The question is which of 9 magnesium vacancies in crystals that contain tellurium has a defect formation energy of 4.233 eV, within 0.030 eV. We calculate the defect formation energy with r2SCAN in VASP 6.6.1, one candidate at a time. We can start from what earlier calculations tell us, namely the outward shift of the neighbours of each candidate:

```
candidate	crystal structure	defect	mean outward shift of neighbours (Å)
MgHgTe2	R3m	Mg vacancy, cell of 27 atoms	-0.203
MgTe	wurtzite	Mg vacancy, cell of 35 atoms	-0.050
Mg2CdHgTe4	Pm	Mg vacancy (site 2 of 2), cell of 31 atoms	-0.182
MgCdTe2	P3m1	Mg vacancy, cell of 35 atoms	-0.126
Mg6TeSe3S2	P3m1	Mg vacancy (next to 3 Se and 1 Te), cell of 47 atoms	-0.071
MgHgTeSe	R3m	Mg vacancy, cell of 27 atoms	-0.015
Mg2TeSe	Pmn2_1	Mg vacancy (next to 1 Se and 3 Te), cell of 31 atoms	-0.308
Mg5Te3Se2	C2/m	Mg vacancy (site 3 of 3), cell of 39 atoms	0.068
Mg3Te2Se	I-4m2	Mg vacancy (next to 4 Te), cell of 29 atoms	-0.248
```

Among magnesium vacancies in crystals that contain tellurium, a larger outward shift of the neighbours has mostly gone with a lower defect formation energy in earlier results, so we can use the outward shift of the neighbours as a guide.

We start with the Mg vacancy in Mg2TeSe, and its defect formation energy comes out at 4.369 eV. We're over the target, so the next candidate should have a larger outward shift of the neighbours. The Mg vacancy in Mg3Te2Se has -0.248 Å, and it comes out at 4.324 eV. The linear estimate says an outward shift of the neighbours of about -0.127 Å. The best match left is the Mg vacancy in MgCdTe2, with -0.126 Å, and it comes out at 4.229 eV. That is within the tolerance, so this crystal is the one we were looking for, found after three runs.